For MgZnO2 (P-4m2), the pressure that gives a density of 4.558 g/cm³, within 0.050 g/cm³, is sought with rigid-ion Morse calculations in LAMMPS 22 Jul 2025. Available settings for runs: 0, 5, 10 and 15 GPa, and none in between.

The search starts at 5 GPa and gets 4.397 g/cm³. Because pressure raises the density, a value that is too low points to 15 GPa. That setting gives 5.155 g/cm³. The results at 5 GPa and 15 GPa bracket the target. At 10 GPa, between them, the result is 4.525 g/cm³. That is close enough to 4.558 g/cm³, within tolerance, so no further run is made.